# Locating a target band gap among crystals of space group R3

Among 14 crystals of space group R3, the one with a band gap of 2.4 eV, within 0.2 eV, was sought. The band gap was calculated for one candidate at a time at the AM05 level with VASP. All calculations were performed on geometries previously relaxed with PBE.

For each candidate, the mean atomic mass is already known and is given in the table below.

| candidate | mean atomic mass (u) |
|---|---|
| Na2TaNbO6 | 41.58 |
| Ni4Si3Ge | 48.96 |
| Hf6W6BiSb3 | 171.77 |
| LiTa2HO6 | 46.58 |
| LaGaBi2O6 | 72.26 |
| AlFeBi2O6 | 59.68 |
| Hf6W6Bi3Sb | 182.67 |
| LaGaB2O6 | 32.62 |
| Hf3W3BiSb | 177.22 |
| LaAl2GaO6 | 35.86 |
| AlGaIn2O6 | 42.23 |
| ZnCdSn2O6 | 51.12 |
| LaY2ScO6 | 45.77 |
| MgZnSiGeO6 | 28.64 |

Among crystals of space group R3, a higher mean atomic mass has been found in earlier results to go mostly with a smaller band gap, and the selection was guided accordingly. The calculation for Na2TaNbO6, chosen as the first candidate, yielded 4.2 eV. As the value was too high, LaGaBi2O6 was taken next because of its higher mean atomic mass of 72.26 u. A value of 2.5 eV was obtained. Since this result lies within the tolerance, the search was concluded with this crystal.